**Setting the shear modulus of Li2S (antifluorite) through the choice of pressure**

We want the pressure at which Li2S (antifluorite) has a shear modulus of 44.0 GPa, to within 0.7 GPa. The runs use PBEsol in VASP 6.6.1. The available settings are 0, 5, 10, 15 and 20 GPa. There are no runs at any other setting.

First run, at 0 GPa: 33.7 GPa.

Too low at an extreme setting means the search can only move one way. The next run uses 5 GPa and returns 38.4 GPa.

A straight line through the last two runs reaches the target at about 11.0 GPa. The nearest available setting is 10 GPa, which gives 41.5 GPa.

Draw a straight line through the last two points: it hits the target near 14.0 GPa. We take 15 GPa, the closest setting, and get 43.7 GPa.

That meets the target of 44.0 GPa within the tolerance, which ends the search.